Using the unnamed code with PBEsol, runs for NiSb (NiAs type) at different values of pressure are made until the density comes within 0.05 g/cm³ of 10.00 g/cm³. Runs can be done at 0, 5, 10, 15 and 20 GPa only.

Starting point 0 GPa yields 8.90 g/cm³. Result too low at this point. It is known that pressure raises the density. Following that, 10 GPa was tried and gave 9.51 g/cm³.

A straight line through the last two runs reaches the target near 18.0 GPa. The nearest available setting is 20 GPa, which gives 10.00 g/cm³. Close enough to 10.00 g/cm³. Done after three runs.